At which biaxial strain in the (0001) plane does NbWSeS3 (P3m1) have a strain normal to the plane of -0.59 %, within 0.06 %? This is determined with PBE+D3(BJ) calculations in VASP. Only the following settings are available for runs: -2, -1, +1 and +2 %.

Starting at +1 % gives -0.31 %. The value is too high. Since a crystal that is stretched in a plane usually gets thinner across it, the next run uses +2 %, which gives -0.58 %. That meets the target within the tolerance. The search stops here after two runs.